### Strain along [001] under uniaxial stress needed for Ni2Pd3PtSi3 (Amm2) to reach a target volume per atom

Calculations with PBEsol in VASP were run to find the strain along [001] under uniaxial stress that brought the volume per atom of Ni2Pd3PtSi3 (Amm2) to 12.947 Å³ within 0.006 Å³. Runs were possible only at -2, -1, 0, +1 and +2 %.

Run one was done at 0 % and gave 12.977 Å³.

It was known that stretching a crystal usually gives it more volume. As the current value was too high, the search moved to −1 %, which gave 12.950 Å³. This was within the tolerance, and the search ended after two runs.